At which biaxial strain in the (001) plane does the minimum direct gap of HfTiO4 (C2) reach 2.96 eV, within 0.02 eV? Calculations with PBEsol in Quantum ESPRESSO answer this. Calculations are available only at the following settings: -2, -1, 0, +1 and +2 %.

The first run, at 0 %, gives 2.84 eV. This is too low, and a single run does not show which way to go. So a second run is made at +2 %. It gives 3.09 eV.

From a straight line through the two most recent results, the target lies at about +1.0 %. So the next run is at +1 %, the nearest available setting. It gives 2.97 eV. With this, the target of 2.96 eV is met within the tolerance, and the search is complete.